The task is to find, among 15 crystals of two elements, a crystal with a band gap of 2.96 eV give or take 0.10 eV. We work through the candidates one by one, using HSE06@PBE in GPAW 26.7.0. All calculations start from crystal structures relaxed with rev-vdW-DF2. The following table gives the known mean atomic mass for every candidate.

| candidate | structure | mean atomic mass (u) |
|---|---|---|
| Ge5O6 | P2_1/c | 41.7 |
| AlN | P6_3/mmc | 20.5 |
| PbO | wurtzite | 111.6 |
| SnO | Pbcm | 67.4 |
| PbBr2 | Cmce | 122.3 |
| PdBr2 | C2/c | 88.7 |
| SnO | Pmn2_1 | 67.4 |
| SeBr | Aea2 | 79.4 |
| ZnS | P6_222 | 48.7 |
| BN | R3m | 12.4 |
| Sb2O3 | P2_1/c | 58.3 |
| GaN | P-6m2 | 41.9 |
| HgI2 | P4_2/nmc | 151.5 |
| ZnI2 | CdI2 type | 106.4 |
| CaCl2 | R-3m | 37.0 |

We can use what earlier results tell us about crystals of two elements. In these, the ones with a higher mean atomic mass mostly have a smaller band gap, and this steers the search.

1. The search opens with GaN, whose calculated band gap is 2.43 eV.
2. We are too low, which points to a crystal with a lower mean atomic mass. With 20.5 u, AlN fits, and it gives 2.94 eV.

So this crystal is the one we were searching for, and we can stop here.